**Picking out one of the crystals of space group Fd-3m that contain nitrogen by its band gap**

Goal: find a crystal among 13 crystals of space group Fd-3m that contain nitrogen with a band gap of 3.33 eV ± 0.08 eV. Each candidate gets its own PBEsol run in Quantum ESPRESSO 7.5. From earlier calculations, the mean nearest-neighbour distance of each candidate is already known:

| candidate | mean nearest-neighbour distance (Å) |
|---|---|
| Ge3N4 | 1.925 |
| Si3N4 | 1.807 |
| Sn3N4 | 2.122 |
| Zr4Ru2N | 2.453 |
| Zr3N4 | 2.122 |
| ScGaN2 | 2.161 |
| ZrNbN2 | 2.225 |
| Nb2CN | 2.190 |
| YScN2 | 2.311 |
| Zr2CN | 2.304 |
| Hf3N4 | 2.108 |
| ScAlN2 | 2.110 |
| TiCrN2 | 2.062 |

Earlier results for crystals of space group Fd-3m that contain nitrogen show that those with a larger mean nearest-neighbour distance mostly have a smaller band gap. That guides which candidate to try.

Candidate 1 is Zr3N4, with a band gap of 0.50 eV. Too low. Going to a smaller mean nearest-neighbour distance, I picked Si3N4 (1.807 Å), which gives 3.28 eV. That matches the target of 3.33 eV, and the search is done after two runs.